We want the biaxial strain in the (001) plane at which Al2Ga3InN6 (Cm) has a band gap of 2.821 eV, give or take 0.005 eV. To find it we run HSE06@PBE calculations with GPAW 26.7.0. The geometries used here come from an earlier relaxation with PBE. Now, runs can be done at -1.5, -0.75, 0, +0.75 and +1.5 %, but not at any other setting.

First we try +0.75 %. That gives 2.772 eV. That is too low, and from a single run we can't tell which way to move, so the second run goes at 0 %. It gives 2.802 eV.

Drawing a straight line through the last two points puts the target near -0.47 %, so we go to -0.75 %, the closest available setting, and get 2.819 eV. That is within the tolerance of the target, so the search stops here.